### Thickness of a film with (11-20) faces needed for a given mean nearest-neighbour distance in VSiC2 (R3m)

At what thickness of a film with (11-20) faces does the mean nearest-neighbour distance of VSiC2 (R3m) come to 1.8680 Å, within a tolerance of 0.0010 Å? Calculations with PET-OMat-S in UPET 0.3.1 are used to find out. For this question the available runs cover 4.6, 6.2, 7.7 and 9.2 Å only.

The opening run is made at 6.2 Å and comes out at 1.8477 Å. This is too low, and since a single run does not show which way to go, a second one is made at 9.2 Å, giving 1.8674 Å. The result lies within the allowed deviation from the target, so the search ends after two runs.